## Screening crystals of 5 elements by minimum direct gap

Suppose we need a minimum direct gap of 3.99 eV, within 0.08 eV, and have 11 crystals of 5 elements to choose from. Using SCAN in VASP, we calculate the minimum direct gap of one candidate after another.

The table below lists the formation energy of every candidate, taken from earlier calculations.

```
candidate     structure  formation energy (eV/atom)
BaSrZrHfO6        F-43m                       -3.71
LaTiAlPbO6        F-43m                       -3.15
KCdHCO3           P-6m2                       -1.35
K2ZrAlBO6           R3m                       -2.87
BaSrHfPbO6        F-43m                       -2.81
KCdCClO3          P-6m2                       -1.67
LaTiAlSnO6        F-43m                       -3.07
KLiTaNbO6            R3                       -2.79
LiTaNbHO6            R3                       -2.42
KCdCO3F           P-6m2                       -1.94
Mg2BeCd2HgS6         Pm                       -1.01
```

Among crystals of 5 elements, a higher formation energy mostly goes with a smaller minimum direct gap, according to earlier results. This helps us choose.

First comes KCdHCO3: 1.89 eV. This lies below the target. A crystal with a lower formation energy comes next, namely BaSrZrHfO6 (-3.71 eV/atom), and the result is 3.97 eV. So this is the crystal we wanted, found after two runs.